On the pressure required for a given lattice parameter a in SiSn3C2 (P3m1)

Using the unnamed code and rVV10, a series of runs was performed on SiSn3C2 (P3m1) to locate the pressure at which its lattice parameter a equals 3.28 Å within 0.01 Å. The available settings are limited to 0, 2, 4 and 8 GPa.

The search begins at 0 GPa, where the result is 3.31 Å. The result up to this point is too high. Given that pressure usually shortens the lattice parameters, the setting 2 GPa is taken next, and it gives 3.28 Å. This agrees with the target of 3.28 Å within the tolerance, and the search ends after two runs.